# Identifying a crystal with a target mean nearest-neighbour distance among crystals of space group R-3c

We sought, among 11 crystals of space group R-3c, a crystal with a mean nearest-neighbour distance of 2.293 Å to within 0.020 Å. Candidates were calculated one after another with AM05 using VASP.

The candidates and their previously known mean atomic mass are as follows.

| candidate | mean atomic mass (u) |
|---|---|
| InBO3 | 35 |
| AlCl3 | 33 |
| YAlO3 | 33 |
| LiNbO3 | 30 |
| AlF3 | 21 |
| Zr3N | 72 |
| LaGaO3 | 51 |
| Zr3C | 71 |
| LiBiO3 | 53 |
| Al2O3 | 20 |
| LiTaO3 | 47 |

For crystals of space group R-3c, earlier results indicate that the mean nearest-neighbour distance is mostly larger where the mean atomic mass is higher. The search made use of this relation.

The calculation for LaGaO3, taken first, gives 2.061 Å. To raise the result, we selected a crystal with a higher mean atomic mass: Zr3C, at 71 u. Its calculation yields 2.284 Å. This agrees with the target of 2.293 Å within the tolerance, so this crystal is the one sought, identified after two runs.